### Mg3Ti2O7 (Cmc2_1): adjusting biaxial strain in the (001) plane to reach a set volume per atom

This search aimed to find the biaxial strain in the (001) plane that brings the volume per atom of Mg3Ti2O7 (Cmc2_1) to 9.887 Å³, within 0.020 Å³. All runs used PBEsol in VASP 6.6.1. Calculations could be set up at -1.2, 0, +1.2 and +2.4 % and at no other settings.

The first run, at +2.4 %, gave 10.356 Å³. Because stretching a crystal usually gives it more volume and the last result was too high, the next setting followed directly: 0 %. Its run gave 10.045 Å³. A linear estimate from the last two runs gave about −1.2 %. At −1.2 %, the nearest available setting, the result was 9.887 Å³. This was close enough to 9.887 Å³, which ended the search after three runs.